For Co2AgAu (P-6m2), the question is which strain along [1-100] under uniaxial stress gives a mean nearest-neighbour distance of 2.691 Å within 0.001 Å. It is answered with PBEsol calculations, run in the unnamed code. Runs are possible at 0, +0.75, +1.5 and +2.25 %, and not at any setting in between.

The first run, at 0 %, gives 2.696 Å. The search began at the edge of the available settings, where the result came out too high. This leaves one direction open, and the run with +1.5 % gives 2.686 Å.

Drawing a straight line through the two latest points puts the target at roughly +0.75 %. At +0.75 %, the nearest available setting, the result is 2.691 Å. The result lies within the tolerance, and the search stops here.